ScZn2Se3F (P-6m2): setting the lattice parameter c by pressure

For ScZn2Se3F (P-6m2), the lattice parameter c depends on pressure. Which value gives 9.873 Å, within 0.010 Å? PET-OMAD-S calculations in UPET decide. We may pick from 0, 2, 4 and 8 GPa. No other setting can be run.

The search begins at 0 GPa, with a result of 9.950 Å. Here the result is too high. It is known that pressure usually shortens the lattice parameters. Following this, we try 2 GPa. It yields 9.873 Å. It meets the tolerance. In total the search took two runs.